Finding the biaxial strain in the (111) plane that gives NaF (rock salt) the wanted volume per atom

For NaF (rock salt), I look for the biaxial strain in the (111) plane that brings the volume per atom to 12.560 Å³, with a tolerance of 0.020 Å³. Each run is a PBEsol calculation in ABINIT. The settings at which I am able to carry out runs are -0.75, 0, +0.75 and +1.5 %.

The first run, at 0 %, gives 12.391 Å³.

My result is too low at this point. Since stretching a crystal usually gives it more volume, the next setting should be +1.5 %. It gives 12.627 Å³.

A straight line through the last two runs reaches the target at about +1.07 %. The nearest setting available is +0.75 %, which gives 12.509 Å³.

I have to stop here without a setting that works. The target, 12.560 Å³, falls between the results for +0.75 % and +1.5 %, and these are adjacent settings. The nearer result belongs to +0.75 % (12.509 Å³). Linear interpolation gives about +1.07 % for the target.